# Selecting from films with (100) faces that contain ruthenium by surface energy

There are 14 films with (100) faces that contain ruthenium to choose from. The aim is a surface energy of 3.0 J/m², within 0.1 J/m². Candidates are calculated one after the other with PBE in the unnamed plane-wave code.

For each candidate, the mean nearest-neighbour distance has already been calculated. We collect these values here.

```
candidate,crystal structure,film,mean nearest-neighbour distance (Å)
NiRu5(100),Pmn2_1,6.8 Å,2.525
ZrNiRuSi2(100),I-4m2,5.8 Å,2.405
NiRuSiSn(100),Pmn2_1,7.4 Å,2.354
Al4CuRu(100),P4/nmm,8.3 Å,2.459
Ru2SbP(100),Pmn2_1,7.9 Å,2.405
RuWO4(100),Cmmm,10.2 Å,1.928
VRuN(100),I-4m2,6.1 Å,2.024
LuRu2Si2(100),I4/mmm,6.2 Å,2.498
NiRuGe2(100),P2_1,4.8 Å,2.429
IrRu2(100),Immm,6.8 Å,2.580
Ru2SiGe(100),P2_1,9.6 Å,2.450
Sr2HfRuO6(100),I4/m,8.5 Å,2.074
GdPdRuSi2(100),I-4m2,6.1 Å,2.522
TiRuO4(100),P-42_1m,4.7 Å,1.837
```

The choice is guided by a trend. For films with (100) faces that contain ruthenium, those with a larger mean nearest-neighbour distance mostly show a higher surface energy.

1. We begin with ZrNiRuSi2(100). The result is 2.3 J/m².
2. Too low. We move to a larger mean nearest-neighbour distance and select IrRu2(100), with 2.580 Å. There the value is 2.9 J/m².

The search is complete after two runs. This is the crystal sought.